Which of 8 films that contain oxygen has a band gap of 2.2 eV, within 0.1 eV? We answer this by calculating one candidate at a time with PBE+U in SIESTA 5.4.2.

Previous calculations provide the mean nearest-neighbour distance of all candidates, and we summarise them in the table that follows.

```
candidate,crystal structure,film,mean nearest-neighbour distance (Å)
ZrTiO4(001),P2_1,10.3 Å,2.0012
Zr2Ti2SO7(100),–,"8 Å, S at the surface",1.9780
InCuO2(10-10),R-3m,5.8 Å,1.9039
BiVO4(110),I4_1/amd,10.5 Å,1.8400
HfTiO4(100),I-4m2,7.8 Å,1.9270
Zr2Ti2SeO7(100),–,"8 Å, Se at the surface",1.9896
TiO2(001),Pbcn,7.3 Å,1.8921
Cu2O(111),Pn-3m,9.9 Å,1.8741
```

To guide the choice, we rely on a trend seen in earlier results for films that contain oxygen: where the mean nearest-neighbour distance is larger, the band gap is mostly larger as well. The first candidate is Cu2O(111). Its band gap comes out as 0.7 eV. We are below the target and go to a larger mean nearest-neighbour distance: the calculation for Zr2Ti2SO7(100), with a mean nearest-neighbour distance of 1.9780 Å, yields 3.1 eV. The last two results, on a straight line, point to a mean nearest-neighbour distance of roughly 1.9390 Å. Among those left, HfTiO4(100) is closest (1.9270 Å). Result: 3.1 eV. The value exceeds the target. A candidate with a smaller mean nearest-neighbour distance is TiO2(001) (1.8921 Å), and its result is 2.2 eV. That meets the target of 2.2 eV, so the search stops with this crystal.